What biaxial strain in the (100) plane gives AgW6 (Fmmm) the wanted strain normal to the plane

Target for AgW6 (Fmmm): a strain normal to the plane of 0.6 %, within 0.1 %. I vary the biaxial strain in the (100) plane and calculate each setting with EAM in LAMMPS. Runs are possible at -1.6, -0.8, +0.8 and +1.6 % only, so I have to work with those points.

First run at +0.8 %: -0.6 %. The value so far is too low. Since a crystal that is stretched in a plane usually gets thinner across it, I moved to -1.6 %, which gives 1.3 %. Drawing a straight line through the last two results, I expect the target near -0.72 %. I run the closest setting, -0.8 %, and get 0.6 %. That is within the tolerance, so I stop here after three runs.